The aim is to find the biaxial strain in the (11-20) plane at which Al2AsP (P3m1) has a mean nearest-neighbour distance of 2.3613 Å, to within 0.0030 Å. Calculations use PBEsol in the unnamed code. The choice of setting is limited to -4.5, -3, -1.5 and 0 %.

We start at 0 %. The result is 2.3976 Å. The last result is too high, and stretching a crystal usually moves its atoms apart. The next setting is -3 %. It yields 2.3599 Å. That is close enough to 2.3613 Å. No further runs are needed.